The band gap of ZrS2 (CdI2 type) is to be brought to 0.986 eV, with a tolerance of 0.004 eV, by varying the biaxial strain in the (0001) plane. All values are obtained from r2SCAN calculations in Quantum ESPRESSO 7.5. The crystal structures had been relaxed with PBE+D3(BJ) before these calculations were made. Only a limited set of settings is available for the calculations, namely 0, +0.5, +1 and +1.5 %.

A first run is made at +0.5 %, and a value of 1.015 eV is obtained. This is too high, and from a single run the direction of the next step cannot be known. A second run is therefore made at +1.5 %, giving 1.070 eV. A straight-line estimate from the last two runs gives approximately -0.03 %. The nearest possible setting, 0 %, is taken, and a value of 0.986 eV results. This is within the tolerance, and the search is ended.

The runs are collected in the following table, in the order in which they were made.

| strain (%) | band gap (eV) |
|---|---|
| 0.5 | 1.015 |
| 1.5 | 1.070 |
| 0 | 0.986 |